Matching a wanted Young's modulus within crystals of space group P4mm

Which of 15 crystals of space group P4mm has a Young's modulus of 142.3 GPa, within 4.0 GPa? We calculate the Young's modulus one candidate at a time with EAM in LAMMPS. For each candidate, the mean nearest-neighbour distance is known from earlier calculations and is shown below.

| candidate | mean nearest-neighbour distance (Å) |
|---|---|
| FeNi3Pt4 | 2.5407 |
| Ag2Au3Pt | 2.8161 |
| Fe2Co2Ni3Pt | 2.5038 |
| CoNiCuPt | 2.5213 |
| Co3NiCu5Pt | 2.5224 |
| Ti7Al4Ag3 | 2.8716 |
| Fe2Co2NiPt | 2.4405 |
| CoCu2Pt | 2.5320 |
| FeCo2Ni4Pt | 2.4921 |
| Co3Au5 | 2.6310 |
| Ni3Au5 | 2.6346 |
| CoCuAg2 | 2.6187 |
| Ti2TaAl11Ni2 | 2.7763 |
| FeCo2Ni3 | 2.4993 |
| CoNi2Cu | 2.4889 |

The choice is guided by earlier results for crystals of space group P4mm: where the mean nearest-neighbour distance is larger, the Young's modulus is mostly lower.

We begin with CoNi2Cu, which gives 195.0 GPa.

This is too high, so the next candidate has a larger mean nearest-neighbour distance: Ni3Au5, with 2.6346 Å. It gives 87.0 GPa.

The straight line through the last two results reaches the target at a mean nearest-neighbour distance of about 2.5600 Å. Next is FeNi3Pt4, whose mean nearest-neighbour distance of 2.5407 Å is nearest, and the result is 160.8 GPa.

The result exceeds the target. We move to a larger mean nearest-neighbour distance and take CoCuAg2 (2.6187 Å), which yields 109.7 GPa.

The search ends without a match. From the results so far and the rule that guided the search, the wanted crystal should have a mean nearest-neighbour distance between 2.5407 Å and 2.6187 Å, but none of the untried candidates lies in that range. The closest result was that of FeNi3Pt4, at 160.8 GPa.